### Searching among films that contain zinc for a chosen electron affinity

Calculations with LDA in SIESTA 5.4.2 are made one candidate at a time, to find which of 9 films that contain zinc has an electron affinity of 4.1 eV, within 0.1 eV. The structures themselves come from an earlier relaxation with PBE. The table below lists the band gap of each candidate, taken from earlier calculations.

```
candidate         crystal structure   film  band gap (eV)
Zn4CdSe5(100)                 I-4m2  8.2 Å            1.7
YZnAsO(100)                  P4/nmm  7.9 Å            1.2
MgZnO2(11-20)                  P3m1  8.2 Å            2.1
MgZn4S5(11-20)                  R3m  5.8 Å            2.9
ZnSnO3(11-20)                   R3c  5.4 Å            1.1
Zn4SeS3(010)                     Cm  7.8 Å            2.4
Mg3ZnO4(100)                 I4/mmm  4.3 Å            2.5
ZnHg2SeS2(11-20)               P3m1  8.3 Å            1.2
ZnS(10-10)                   P6_3mc  4.4 Å            0.6
```

Guided by earlier results for films that contain zinc, the search relies on the finding that those with a larger band gap mostly show a smaller electron affinity.

1. A calculation for ZnSnO3(11-20) opens the search and yields 5.8 eV.
2. Above the target, then. Next in line is Zn4SeS3(010), chosen for its larger band gap of 2.4 eV, and it gives 3.8 eV.
3. The last two points suggest, along a straight line, a band gap near 2.2 eV. Among those left, MgZnO2(11-20) is closest at 2.1 eV, and its result is 3.8 eV.
4. Below the target, then. Next in line is Zn4CdSe5(100), chosen for its smaller band gap of 1.7 eV, and it gives 4.1 eV.

That matches the target of 4.1 eV, so this crystal is the one sought.